## Searching among point defects in crystals that contain arsenic for a prescribed change in volume per atom

Which of 9 point defects in crystals that contain arsenic has a change in volume per atom of 1.68 %, within 0.10 %? We calculate the change in volume per atom one candidate at a time with GFN1-xTB in tblite 0.8.0. Previous calculations provide the following values of distance to the site's neighbours for the candidates:

```
candidate	crystal structure	defect	mean distance to neighbours (Å)
Al2AsP	Cm	5.56% Cd	2.6928
AlGaAsP	Pmm2	Hg-doped, cell of 32 atoms	2.6632
GaAs	zinc blende	Cd-doped, cell of 32 atoms	2.6816
B3AsP2	Pmm2	Be-doped, cell of 24 atoms	2.0719
Al4BAs5	R3m	Zn-doped, cell of 30 atoms	2.4941
GaInAsP	P3m1	Zn-doped, cell of 32 atoms	2.4902
InAs	zinc blende	Sn-doped, cell of 32 atoms	2.5833
Al3Ga4SbAs6	I-4m2	16.7% C	2.1524
Al2Ga6As7P	P3m1	Zn-doped, cell of 48 atoms	2.5480
```

Earlier results for point defects in crystals that contain arsenic show that a larger distance to the site's neighbours mostly goes with a larger change in volume per atom, which guides the choice of candidates. First, Zn-doped Al4BAs5 is calculated, yielding 0.66 %. Too low: the next candidate needs a larger distance to the site's neighbours. Sn-doped InAs, at 2.5833 Å, yields -0.10 %. Against expectation, the value for Sn-doped InAs moved away from the target, showing that distance to the site's neighbours is not all that counts. Since the value lies below the target, we choose Al2AsP with 5.56% Cd, a crystal with a larger distance to the site's neighbours (2.6928 Å). It returns 1.74 %. No further candidates need to be examined, since this crystal meets the tolerance.